## Finding the share of Mn replaced by Fe that gives LiMnAsO4 (Pnma) a chosen lattice parameter a

What share of Mn replaced by Fe brings the lattice parameter a of LiMnAsO4 (Pnma) to 10.847 Å? We accept anything within 0.010 Å and find it with CHGNet 0.3.0 calculations in the chgnet package. The list of possible settings is short: 0, 25, 50, 75 and 100 %. Nothing outside that list can be run.

First we try 0 %. The result is 10.956 Å. Since the first run sat at one end of the range and its value was already too high, there is only one direction left to go. So we move to 50 %, which gives 10.842 Å. This result is close enough to the target of 10.847 Å, which ends the search. If we interpolate between the runs, we would hit exactly 10.847 Å at about 47.8 %.